Screening crystals that contain bismuth for a target volume per atom

The question is which of 10 crystals that contain bismuth has a volume per atom of 19.7 Å³, within 0.8 Å³. I calculate the volume per atom for one candidate at a time with r2SCAN in VASP 6.6.1.

Known beforehand is the mean atomic mass of each candidate, as listed here:

| candidate | mean atomic mass (u) |
|---|---|
| BiSb6As (R3m) | 126.81 |
| Ag3Bi2PSe6 (P-3m1) | 103.86 |
| RuBiO3 (cubic perovskite) | 71.61 |
| CaPbBi2 (P4/mmm) | 166.31 |
| Ag2SnBiAsS6 (P312) | 73.70 |
| NaTi2BiO6 (R3) | 42.37 |
| In2Cu3Bi (Amm2) | 104.88 |
| AuBi2 (fluorite) | 204.98 |
| AgBiI4 (Imma) | 137.41 |
| NaBiO3 (C2/m) | 55.99 |

For crystals that contain bismuth, earlier results show the mean atomic mass and the volume per atom mostly rising together: a higher mean atomic mass, a larger volume per atom. I choose the candidates with this in mind.

I start with CaPbBi2. Its volume per atom comes out as 30.7 Å³.

With the result above the target, I go to a lower mean atomic mass and calculate In2Cu3Bi (104.88 u). It gives 19.7 Å³.

With this crystal the target is met, and I end the search after two runs.